**A crystal with a given band gap among crystals that contain calcium**

Search over 10 crystals that contain calcium for a band gap of 3.7 eV within 0.2 eV. Method: PBEsol in Quantum ESPRESSO 7.5, one candidate per run.

The table lists the volume per atom of every candidate, as known from earlier calculations.

```
candidate,volume per atom (Å³)
CaCdSn2O6 (R3),13.170
Ca6GeSnO2 (P4/mmm),21.053
Ca2TiSnO6 (P4/mmm),12.196
CaSnO3 (I4/mcm),12.539
Ca3Ag (Cu3Au type),30.496
KCaF3 (cubic perovskite),17.071
CaZrO2F2 (R3m),12.177
SrCaHf2O6 (Fm-3m),13.539
BaCa2BiN (P4/mmm),26.624
Ca2Bi (I4/mmm),32.102
```

Earlier results for crystals that contain calcium show that those with a larger volume per atom mostly have a smaller band gap. This guides the choice.

1. Start with CaZrO2F2: 4.2 eV.
2. Above the target, so a larger volume per atom is needed: SrCaHf2O6, at 13.539 Å³, gives 3.7 eV.

This crystal is therefore the answer, found after two runs.